## Biaxial strain in the (0001) plane needed to reach a target maximum zone-centre phonon frequency without LO shift in ScAgSe2 (P-3m1)

We look for the biaxial strain in the (0001) plane at which the maximum zone-centre phonon frequency without LO shift of ScAgSe2 (P-3m1) equals 264.13 cm⁻¹, allowing a tolerance of 0.60 cm⁻¹. The answer comes from calculations with PBEsol in VASP. Keep in mind that runs exist only for -0.75, 0, +0.75 and +1.5 %, so the answer must be one of these settings.

We begin at 0 %, where the calculation gives 260.34 cm⁻¹. Too low so far. A second point is needed to see the direction, and the run at -0.75 % gives 264.28 cm⁻¹. The value is within the tolerance, which completes the search after two runs.